The task is to find, among 15 crystals of space group R3m that contain oxygen, one whose band gap is 3.5 eV to within 0.1 eV. Each candidate is calculated in turn with PBE in Quantum ESPRESSO. A relaxation with PBEsol preceded these calculations and provided the crystal structures.

The following table gives the known mean atomic mass of each candidate.

| candidate | mean atomic mass (u) |
|---|---|
| Na2Li2SO | 17.99 |
| ZnAlInO4 | 38.74 |
| CaMgSO | 28.11 |
| Sc3PO7 | 25.26 |
| Na2Li2SeO | 25.81 |
| ZrTiPb2O6 | 64.95 |
| Mg3Al2O6 | 20.26 |
| BaPbO3 | 78.51 |
| ZrHf2NbO8 | 55.76 |
| NaNbO3 | 32.78 |
| Na2Li2TeO | 33.91 |
| CaTi2PbO6 | 43.90 |
| MgAlIn3CdO8 | 45.44 |
| NaHO | 13.33 |
| CoPdTeO | 77.24 |

We can be guided by a trend seen before in crystals of space group R3m that contain oxygen: those with a higher mean atomic mass mostly have a smaller band gap. A calculation for Na2Li2SeO comes first and yields 1.7 eV. We are below the target, so we move to NaHO, with a lower mean atomic mass of 13.33 u. Its result is 3.5 eV. This crystal meets the requirement, and we stop here after two runs.